The task is to identify, among 14 crystals of space group C2/m, a crystal whose formation energy equals -0.3889 eV/atom within 0.0600 eV/atom. Calculations are performed with PBEsol in SIESTA for one candidate at a time. The table below gives the known mean atomic mass of all candidates.

| candidate | mean atomic mass (u) |
|---|---|
| CaMg2Hg3O6 | 66 |
| Bi4PIO4 | 106 |
| Ta2NbTe6 | 136 |
| Sc2AlInN4 | 36 |
| Al5Ni3Cu2 | 44 |
| TiTaSi4 | 57 |
| TaNbC2 | 74 |
| LaCoP3 | 58 |
| SnPb4Te5 | 159 |
| HfCdO3 | 68 |
| Cd2Au3 | 163 |
| Ta2MoC3 | 82 |
| TiMo2SnS8 | 51 |
| Ga2In2SiO8 | 40 |

Earlier results for crystals of space group C2/m show that those with a higher mean atomic mass mostly also have a higher formation energy, and this guides the choice of the next candidate.

For TiMo2SnS8, with which the search opens, the result is -0.9068 eV/atom. The result is below the target, so we continue with Ta2MoC3, a candidate with a higher mean atomic mass (82 u), and obtain -0.4729 eV/atom. Because the last result is too low, we move to Bi4PIO4, whose mean atomic mass of 106 u is higher. The calculation yields -0.8985 eV/atom. Contrary to the guiding rule, Bi4PIO4 moved the result away from the target, indicating that more than the mean atomic mass is involved. We continue with the remaining candidates. To raise the value toward the target, a crystal with a higher mean atomic mass is chosen next: Ta2NbTe6, at 136 u, which gives -0.3743 eV/atom. With -0.3743 eV/atom, Ta2NbTe6 satisfies the target of -0.3889 eV/atom, and the search ends after four runs.